We want to find the strain along [1-100] under uniaxial stress at which In2TlP3 (P3m1) has a density of 5.594 g/cm³, give or take 0.007 g/cm³. To find it, we run PBEsol calculations in VASP 6.6.1. The available settings are limited to 0, +1.5, +3 and +4.5 %.

Starting at +1.5 %, the result is 5.580 g/cm³.

Our current value is too low, and stretching a crystal usually lowers its density. The search therefore moves to 0 %, which gives 5.615 g/cm³. The target of 5.594 g/cm³ sits between the results for 0 % and +1.5 %, two neighbouring settings, but neither comes within the tolerance. The search therefore ends with no setting found. The closer result belongs to +1.5 % at 5.580 g/cm³, and a straight line between the two gives about +0.9 % as the point where the target would be met.